# Finding the biaxial strain in the (10-10) plane that gives Si5Ge7 (P3m1) a target mean nearest-neighbour distance

Using LAMMPS at the Tersoff level, we searched for the biaxial strain in the (10-10) plane giving Si5Ge7 (P3m1) a mean nearest-neighbour distance of 2.3531 Å, within 0.0030 Å. Only -3, -1.5, 0, +1.5 and +3 % can be used as settings for the runs.

The first run, at 0 %, gives 2.3946 Å. Because stretching a crystal usually moves its atoms apart, a result that is too high calls for a move towards -1.5 %. That run gives 2.3735 Å.

The last two points, joined by a straight line, meet the target at about -3.0 %. We used -3 %, the nearest setting, which gives 2.3533 Å. That is within the tolerance of the target, so the search stops here.